Finding a target effective hole mass for Sc2SO2 (P6_3/mmc) by varying the strain along [1-100] under uniaxial stress

At which strain along [1-100] under uniaxial stress does the effective hole mass of Sc2SO2 (P6_3/mmc) reach 0.85 mₑ, within 0.01 mₑ? We answer this with calculations using PBE in SIESTA. Before these calculations, the crystal structures had been relaxed with a different method, PBEsol. Runs are available at 0, +0.5, +1 and +1.5 % and at no other settings.

We start at 0 % and get 0.90 mₑ. The value from the first run, made at the end of the range, is too high. The remaining settings all lie on one side, so +0.5 % comes next. It yields 0.88 mₑ.

The last step went the right way but not far enough, so we go further, to +1 %. This gives 0.84 mₑ. This is within the tolerance of the target, so the search ends here after three runs.